Question: at which biaxial strain in the (0001) plane does the in-plane stress of Y3Sc3InN7 (R3m) reach 5.652 GPa, within 0.600 GPa? Calculations with PBEsol in VASP 6.6.1 answer it. Settings are limited to -1.5, -0.75, +0.75 and +1.5 %.

The search starts at +0.75 %, which gives 3.031 GPa. The current result is too low. This points to +1.5 %, because more stretching needs more tensile stress, and the run at +1.5 % gives 5.912 GPa. That is close enough to the target of 5.652 GPa, and the search stops after two runs. Interpolation between the runs puts exactly 5.652 GPa at about +1.432 %.